# Biaxial strain in the (001) plane and the density of MgZnO2 (P4/mmm)

For MgZnO2 (P4/mmm), the question is which biaxial strain in the (001) plane gives a density of 5.139 g/cm³ within 0.020 g/cm³. Each run is a PET-OMat-S+D3(BJ) calculation in UPET. The answer is limited to the computed settings, which are -3, -1.5, 0, +1.5 and +3 %.

The first run, at 0 %, gives 5.230 g/cm³. The value so far is too high. Since stretching a crystal usually lowers its density, the next run uses +3 %, which gives 5.045 g/cm³. The last two results, joined by a straight line, point to about +1.5 %. At +1.5 %, the nearest setting, the result is 5.138 g/cm³. This is within the tolerance of the target, and the search ends after three runs.